Transverse strain of Ga3InN4 (Pm) as a function of strain along [010] under uniaxial stress

Search over strain along [010] under uniaxial stress for Ga3InN4 (Pm). Target transverse strain: -0.49 % ± 0.05 %. Method PET-OMAD-S, program UPET. The grid of settings is fixed at -2, -1, +1 and +2 %, so every run has to use one of these.

At +1 % the result is -0.26 %.
Current result: too high. Because a crystal that is stretched in one direction usually shrinks across it, +2 % is the setting to try next. The run gives -0.52 %.
Close enough to the target of -0.49 %. Search finished.
Interpolated setting for exactly -0.49 %: about +1.88 %.